The task: find, among 15 crystals of three elements, a crystal whose transverse speed of sound comes within 0.100 km/s of 2.484 km/s. VASP computes one candidate after the other with PBEsol.

The mean atomic mass of every candidate is already known, as the table below lists.

| candidate | structure | mean atomic mass (u) |
|---|---|---|
| BBiO4 | I-4 | 47.30 |
| In4AsN3 | P-43m | 72.03 |
| MgZnS2 | P3m1 | 38.45 |
| Al6As5P | Pm | 47.29 |
| YPS4 | I-4 | 41.35 |
| BaHF | half-Heusler | 52.45 |
| CsHgF3 | cubic perovskite | 78.10 |
| In2CdS4 | I-4 | 67.18 |
| HfAlCu | half-Heusler | 89.67 |
| MgAuSn | half-Heusler | 113.33 |
| Li4H3Cl | Pm-3m | 8.28 |
| CsMnSb | P4/nmm | 103.20 |
| ScNiP | half-Heusler | 44.87 |
| Y3GaN4 | P-43m | 49.06 |
| SrMoO3 | cubic perovskite | 46.31 |

Earlier results for crystals of three elements show that those with a higher mean atomic mass mostly have a lower transverse speed of sound. This trend guides the choice of candidates.

First up is In2CdS4, yielding 1.907 km/s. Too low. We turn to BaHF, whose mean atomic mass is lower at 52.45 u, and obtain 2.315 km/s. The last two results, joined by a straight line, suggest a mean atomic mass of about 46.35 u. Among those left, SrMoO3 (46.31 u) fits best. Its result is 3.676 km/s. Too high. We turn to Y3GaN4, whose mean atomic mass is higher at 49.06 u, and obtain 2.490 km/s. This is the crystal the search is after, found after four runs.